The search covers 12 films with (110) faces that contain arsenic, looking for a band gap of 0.41 eV within 0.03 eV, and each candidate is calculated individually with PBE in the unnamed plane-wave code.

The table below lists the mean nearest-neighbour distance for each candidate, taken from earlier calculations.

```
candidate	crystal structure	film	mean nearest-neighbour distance (Å)
WAs2(110)	C2/m	6.2 Å	2.5500
InAs(110)	zinc blende	15.3 Å	2.6645
Al2AsP(110)	–	8 Å, As at the surface	2.3743
Sc2Ta2GaAs(110)	F222	4.5 Å	2.7182
In3SbAs2(110)	–	13 Å, Sb at the surface	2.6805
Ga2SbAs(110)	–	9 Å, As at the surface	2.5461
In2AsP(110)	I-42d	12.9 Å	2.5898
GaAs(110)	zinc blende	16.3 Å	2.4749
In3AsP2(110)	P4mm	8.5 Å	2.5924
BAs(110)	zinc blende	11.9 Å	2.0539
LaAs(110)	rock salt	15.3 Å	3.0279
Ga5Sb3As2(110)	–	11 Å, As at the surface	2.5894
```

Since earlier results for films with (110) faces that contain arsenic show that a larger mean nearest-neighbour distance mostly comes with a smaller band gap, that relation is used to decide which candidate to try. Starting with Ga2SbAs(110), the calculation gives 0.60 eV. Being too high, this calls for a candidate with a mean nearest-neighbour distance that is larger. InAs(110), at 2.6645 Å, gives 0.39 eV. This crystal fits the requirement, so no further candidates need to be checked.